## MgSnN2 (P3m1): setting the in-plane stress by means of biaxial strain in the (11-20) plane

The aim is to find the biaxial strain in the (11-20) plane at which the in-plane stress of MgSnN2 (P3m1) reaches 2.45 GPa, within 0.30 GPa. This is determined by calculations with PBE in VASP. Calculations are available only at the following settings: -1.6, -0.8, +0.8 and +1.6 %.

At -0.8 %, the starting point, the calculation returns -1.68 GPa. With the value too low, the relation that more stretching needs more tensile stress determines the side on which to continue. The run at +0.8 % returns 1.67 GPa. The last step went in the right direction but not far enough, so the next run is made further on, at +1.6 %. It gives 3.34 GPa. For the neighbouring settings +0.8 % and +1.6 %, the calculated values enclose the target of 2.45 GPa. Neither is within the tolerance, so the search closes without a result. The closest value, 1.67 GPa, belongs to +0.8 %, and a linear estimate places the target near +1.17 %.